At which biaxial strain in the (111) plane does the maximum zone-centre phonon frequency without LO shift of SiC (zinc blende) reach 827.15 cm⁻¹, within 3.00 cm⁻¹? Calculations with PBEsol in VASP 6.6.1 answer this. Calculations are available only at the following settings: -2, -1, 0, +1 and +2 %.

The first run, at 0 %, gives 786.23 cm⁻¹. Since the value is too low and a single run gives no direction, a further run follows at −2 %. It gives 826.40 cm⁻¹. That is within the tolerance, and the search stops here.